**Search over biaxial strain in the (10-10) plane for a prescribed mean nearest-neighbour distance of Si4Sn (R-3m)**

To identify the biaxial strain in the (10-10) plane giving a mean nearest-neighbour distance of 2.440 Å (tolerance 0.002 Å) for Si4Sn (R-3m), we performed GFN1-xTB calculations in tblite at several settings. Runs are available at -2.4, -1.2, 0, +1.2 and +2.4 % and at no other settings.

A calculation at 0 % gives a value of 2.429 Å. Given that stretching a crystal usually moves its atoms apart, and that the value found so far is too low, the search continues at +1.2 %. The result there is 2.440 Å. As this falls within the tolerance, the search stops, having taken two runs in total.